Using VASP 6.6.1 at the PBEsol level, we search for the biaxial strain in the (001) plane at which SiO2 (C222_1) attains a volume per atom of 15.2 Å³, to within 0.1 Å³. No settings other than -0.75, 0, +0.75 and +1.5 % were included in the calculations.

The search begins at +1.5 %, where the value is 15.9 Å³.
The result to date is too high. It is established that stretching a crystal usually gives it more volume, so the search continues with 0 %, for which a value of 15.4 Å³ is obtained.
The last two runs, joined by a straight line, indicate a setting of about −0.60 %. The nearest available choice is −0.75 %, returning 15.2 Å³.
This value meets the target within the tolerance, and no further calculations are required.